This section determines the isotropic strain at which the volume per atom of Al2O3 (corundum) reaches 8.18 Å³, within 0.04 Å³. The question is answered by calculations with PBEsol in the unnamed plane-wave code. Calculations can be performed only at the following settings: -3, -2.25, -1.5, -0.75 and 0 %.

A first calculation is carried out at 0 % and returns 8.56 Å³. It is known that a stretched lattice has more volume per atom. As the value at this stage is too high, the search proceeds to -1.5 %, which gives 8.18 Å³. With this result the target of 8.18 Å³ is met within the tolerance, and the search is complete.